We want the strain normal to the plane of TaNb2W3C5 (Cm) at 0.754 %, within 0.100 %. Calculations with PBEsol in GPAW tell us which biaxial strain in the (010) plane achieves this. We treat the settings as a discrete list: -2, -1, +1 and +2 %. A run at any value outside this list is not possible.

At -2 %, our first run yields 1.427 %. The last value is too high, and a crystal that is stretched in a plane usually gets thinner across it. So we step to -1 %, where the calculation returns 0.705 %.

The result matches 0.754 % within the tolerance, which ends the search. If we interpolate between the runs, exactly 0.754 % lies at about -1.07 %.